Among 15 crystals of four elements, a crystal is sought whose band gap is 0.91 eV, within 0.10 eV. Each candidate is calculated in turn with revPBE, using GPAW.

The mean nearest-neighbour distance of every candidate is known from previous calculations and is tabulated as follows.

| candidate | structure | mean nearest-neighbour distance (Å) |
|---|---|---|
| BaSrTi2O6 | Fm-3m | 2.174 |
| ScAl2GaO6 | R3 | 1.935 |
| MgSnSeS | R3m | 2.786 |
| Li2TaSbO6 | R3 | 1.996 |
| ScAlGaN3 | Imm2 | 2.102 |
| HfNiRuSi2 | I-4m2 | 2.456 |
| TaMoCN | P3m1 | 2.188 |
| Sr2TiPbO6 | Fm-3m | 2.182 |
| TaSi2Ge2C | P3m1 | 2.210 |
| Rb2KCrF6 | Fm-3m | 2.275 |
| MgPbSeS | R3m | 2.814 |
| ScAlAsP | Pmm2 | 2.490 |
| Li2TaNbO6 | R3 | 1.950 |
| ZrTaCN | P3m1 | 2.250 |
| Al3GaSb3As | R3m | 2.610 |

Among crystals of four elements, a larger mean nearest-neighbour distance has in earlier results mostly gone with a smaller band gap. The search makes use of this.

1. For the first candidate, BaSrTi2O6, the band gap is found to be 1.78 eV.
2. This is too high, so a crystal with a larger mean nearest-neighbour distance is taken next: Rb2KCrF6, whose mean nearest-neighbour distance is 2.275 Å. It gives 2.45 eV.
3. The result for Rb2KCrF6 does not follow the rule of thumb and lies further from the target. Factors other than the mean nearest-neighbour distance must matter, so the search is continued. As the value is above the target, ScAlAsP is tried next, having a larger mean nearest-neighbour distance (2.490 Å). It yields 0.93 eV.

This matches the target of 0.91 eV within the tolerance, so the search is complete.